The question here is which biaxial strain in the (0001) plane brings the density of ZrHfC2 (R-3m) to 10.298 g/cm³ within 0.030 g/cm³, and we address it with PBEsol in VASP 6.6.1. Because the runs could be performed only at -3.6, -2.4, -1.2 and 0 %, the search for the wanted value is restricted to these settings.

At 0 %, the initial run gives 9.776 g/cm³. The value so far was too low. Because stretching a crystal usually lowers its density, the next run used -2.4 %, which gave 10.120 g/cm³. From the last two runs, a linear estimate puts the target at roughly -3.6 %. At -3.6 %, the closest setting available, the result is 10.300 g/cm³. That is close enough to the target of 10.298 g/cm³, and the search is complete after three runs.